Finding the pressure at which FeC5O5 (C2/c) attains a chosen lattice parameter a

This section concerns the pressure needed for the lattice parameter a of FeC5O5 (C2/c) to reach 10.97 Å, within a tolerance of 0.03 Å. I ran r2SCAN+D3(BJ) calculations in the unnamed code at successive settings. Calculations can be carried out only at the following settings: 0, 1.5, 3 and 4.5 GPa.

The first run, at 0 GPa, gave 11.52 Å.

Given that pressure usually shortens the lattice parameters, and that the value so far was too high, the appropriate next setting was 3 GPa. At this setting I found 10.97 Å. The result agrees with the target within the tolerance, and the search was complete after two runs.